Searching films that contain aluminium for a wanted surface energy

The question was which of these 11 films that contain aluminium has a surface energy of 0.680 J/m², give or take 0.050 J/m². I ran the candidates one by one with MACE-MPA-0+D3(BJ) in MACE. These are the mean nearest-neighbour distances from earlier calculations, one per candidate.

| candidate | crystal structure | film | mean nearest-neighbour distance (Å) |
|---|---|---|---|
| Al3InSb3As(11-20) | R3m | 17.3 Å | 2.58 |
| ScAlO3(001) | C2/m | 12.8 Å | 1.92 |
| AlInP2(11-20) | R3m | 6.0 Å | 2.38 |
| Al2GaIn2As5(010) | Cm | 6.2 Å | 2.47 |
| AlInO3(10-10) | P6_3/mmc | 8.5 Å | 1.91 |
| Al2GaN3(010) | Imm2 | 18.7 Å | 1.88 |
| Al4GaAs5(100) | I-4 | 4.5 Å | 2.57 |
| Al2Ga3Sb5(100) | I-4m2 | 8.8 Å | 2.64 |
| GaAlSb2(11-20) | R3m | 6.6 Å | 2.63 |
| Al2SiGeO7(010) | Cm | 11.8 Å | 1.72 |
| Al2In2PN3(010) | Cm | 8.8 Å | 1.98 |

Earlier results for films that contain aluminium show that those with a larger mean nearest-neighbour distance mostly have a lower surface energy. I used that to pick the next candidate.

AlInO3(10-10) came first, with a result of 1.219 J/m².

That is too high, so I picked a crystal with a larger mean nearest-neighbour distance: AlInP2(11-20), at 2.38 Å. It gave 0.912 J/m².

Too high. Next was Al4GaAs5(100), with a larger mean nearest-neighbour distance of 2.57 Å. The result was 1.330 J/m².

The result for Al4GaAs5(100) moved away from the target, against the rule of thumb. So mean nearest-neighbour distance isn't all that counts. I carried on with the search. Since the result is too high, we look for a larger mean nearest-neighbour distance. Al2Ga3Sb5(100) has 2.64 Å. Its result is 0.673 J/m².

That matches 0.680 J/m² within the tolerance. This is the one. It took four runs.